**Finding the strain along [010] under uniaxial stress at which NbW3Te2Se6 (Pm) reaches a target density**

To find the strain along [010] under uniaxial stress that brings the density of NbW3Te2Se6 (Pm) to 8.917 g/cm³ (tolerance 0.009 g/cm³), we ran a series of PBE+D3(BJ) calculations in VASP. Only the settings -1.6, -0.8, 0, +0.8 and +1.6 % are accessible in the present set of runs.

The first run, at 0 %, gives 8.939 g/cm³. At this stage the result was too high. It is known that stretching a crystal usually lowers its density, so +1.6 % was chosen next, giving 8.848 g/cm³. With the target bracketed by 0 % and +1.6 %, a run at the intermediate setting +0.8 % yields 8.893 g/cm³. Linear interpolation between the results for the adjacent settings 0 % and +0.8 % reaches the target of 8.917 g/cm³ at about +0.38 %, but no available setting lies there. Both results fall outside the tolerance, and the closer one, 8.939 g/cm³, belongs to 0 %.